The task is to find the biaxial strain in the (001) plane at which the mean nearest-neighbour distance of La2Lu2N3F3 (Pm) reaches 2.2763 Å, to within 0.0010 Å. Calculations with MACE-MPA-0 in MACE 0.3.16 are used to answer it. For this study, calculations are possible at -2, -1, 0, +1 and +2 % and at no other setting.

The initial run was made at 0 % and gave 2.2911 Å. With the current result too high, the search moves to -1 %, because stretching a crystal usually moves its atoms apart. The new value is 2.2830 Å.

A straight line through the last two runs reaches the target at about -1.8 %. The nearest available setting is -2 %, which gives 2.2759 Å. That lies within tolerance, and no further runs are needed.